My aim was to find a crystal among 10 crystals that contain phosphorus with a minimum optical phonon frequency of 60 cm⁻¹, allowing a deviation of 1 cm⁻¹. Each candidate was calculated separately with r2SCAN+D3(BJ) in GPAW.

From earlier calculations, I already knew the mean nearest-neighbour distance of each candidate. These values are listed here:

| candidate | structure | mean nearest-neighbour distance (Å) |
|---|---|---|
| LiPSe2 | C2/m | 2.383 |
| InP | wurtzite | 2.541 |
| NaHgP | P6_3mc | 2.631 |
| AlPS4 | I222 | 2.091 |
| BPS4 | I222 | 1.954 |
| GaP | wurtzite | 2.360 |
| Al3BAs2P2 | P3m1 | 2.249 |
| AlGaInP3 | P3m1 | 2.387 |
| GaTlAsP | Pmm2 | 2.467 |
| GaBP2 | P-4m2 | 2.111 |

Among crystals that contain phosphorus, a larger mean nearest-neighbour distance mostly goes with a lower minimum optical phonon frequency, according to earlier results. This helped me decide which candidate to try.

I began the search with GaBP2 and obtained 175 cm⁻¹. Since the result was above the target, I moved to a larger mean nearest-neighbour distance and tried NaHgP (2.631 Å), which gave 22 cm⁻¹. Using the last two results for a linear estimate, I expected the target at a mean nearest-neighbour distance of about 2.502 Å. Among the remaining crystals, GaTlAsP with 2.467 Å was the nearest, and its result was 51 cm⁻¹. I drew a straight line through my last two results, which reaches the target at a mean nearest-neighbour distance of roughly 2.416 Å. I therefore chose AlGaInP3, whose mean nearest-neighbour distance is 2.387 Å, and got 60 cm⁻¹. The calculation for AlGaInP3 gave 60 cm⁻¹, which is close enough to 60 cm⁻¹. In total I needed four runs.